### Finding the pressure that gives Ba2NbBiO6 (P4/mmm) a chosen volume per atom

The pressure is varied until the volume per atom of Ba2NbBiO6 (P4/mmm), calculated with PBE in VASP, lies within 0.040 Å³ of 15.889 Å³. Calculations are available only at 0, 1.5, 3, 4.5 and 6 GPa.

The first run, at 0 GPa, gives 16.261 Å³. The value so far is too high. Since pressure lowers the volume per atom, the next setting is 3 GPa, which gives 15.867 Å³. That is close enough to 15.889 Å³. The search needed two runs in all. Interpolating between the runs gives about 2.83 GPa for exactly 15.889 Å³.